The task is to find, among 8 crystals that contain platinum, one with a density of states near the Fermi level within 0.030 states/eV per atom of 1.089 states/eV per atom. Each candidate requires a separate optB88-vdW calculation in SIESTA. Before the calculations reported here, each structure was relaxed using r2SCAN. Values of mean atomic mass, already known for all candidates, are as follows.

\begin{tabular}{lrr}
\hline
candidate & structure & mean atomic mass (u) \\
\hline
V8Pt & I4/mmm & 67 \\
ZrNi2PtSi4 & Pm & 65 \\
Cu6Pt & R-3m & 82 \\
CoPt3 & Cu3Au type & 161 \\
TiPt2Mo5 & P-4m2 & 115 \\
PtSi & Pnma & 112 \\
CoNiPtSi3 & R3m & 66 \\
TaPt2Mo5 & P-4m2 & 131 \\
\hline
\end{tabular}

Rule from earlier results, limited to crystals that contain platinum: a higher mean atomic mass mostly goes with a higher density of states near the Fermi level. This rule guides the choice. The first run, on V8Pt, yields 1.006 states/eV per atom. The value is below the target, which calls for a higher mean atomic mass. Cu6Pt, at 82 u, gives 0.317 states/eV per atom. Contrary to the guide, Cu6Pt moves the result away from the target. The mean atomic mass is therefore not the only factor, and the search goes on. Since the value lies below the target, TaPt2Mo5 is chosen for its higher mean atomic mass of 131 u. It yields 1.074 states/eV per atom. The tolerance is met, and this crystal is the one looked for. The search took three runs.